At which pressure does the band gap of Mg4GaCuO6 (P2/m) reach 0.373 eV, within 0.008 eV? PBE calculations in CP2K answer this. Geometries come from an earlier relaxation with PBEsol. No setting other than 0, 2, 4 and 8 GPa can be run.

At 0 GPa, the first result is 0.438 eV. The first run used an end setting of the range and its result was too high, so only settings on one side remain. The next is 4 GPa, which gives 0.387 eV. The step was in the right direction but fell short. Continuing to 8 GPa gives 0.349 eV. Result: no suitable setting. The target 0.373 eV falls between the results of the adjacent settings 4 GPa and 8 GPa, both outside the tolerance. Best is 4 GPa, with 0.387 eV, and a linear estimate gives about 5.5 GPa.